## Choosing among crystals of space group Pmmm to match a set Fermi velocity

This page records a search among 9 crystals of space group Pmmm for a Fermi velocity of 9.594 ×10⁵ m/s, with a tolerance of 0.070 ×10⁵ m/s. Each candidate is calculated in turn with RPBE in SIESTA. Earlier calculations give the following volumes per atom for the candidates.

\begin{tabular}{lr}
\hline
candidate & volume per atom (Å³) \\
\hline
ZrTiSi2 & 16.8 \\
TiTaPtRu & 16.1 \\
ZrTaSi2 & 17.2 \\
ZrNbSi2 & 17.3 \\
ZrHfSi2 & 18.4 \\
AlInBi2 & 29.6 \\
CoIrRuW & 13.9 \\
TaCoIrRu & 14.3 \\
NbCoIrRu & 14.3 \\
\hline
\end{tabular}

Previous results for crystals of space group Pmmm point to a trend: a larger volume per atom mostly comes with a higher Fermi velocity. The search follows this trend. A first calculation, for ZrTiSi2, yields a Fermi velocity of 4.117 ×10⁵ m/s. The value falls short of the target, which points to a larger volume per atom. The next candidate is AlInBi2, with 29.6 Å³, giving 9.619 ×10⁵ m/s. This crystal is the one sought, which ends the search after two runs.